At what pressure does the lattice parameter a of Ge3C (P3m1) reach 3.461 Å within 0.009 Å? Runs with MACE-MPA-0 in MACE settle this. Calculations are available only at 0, 4, 8 and 12 GPa, so the answer must be chosen from these settings.

The search begins at 0 GPa with a value of 3.583 Å. The value so far is too high. Since pressure usually shortens the lattice parameters, the next run uses 8 GPa, which gives 3.456 Å. The result is within the tolerance, which ends the search after two runs.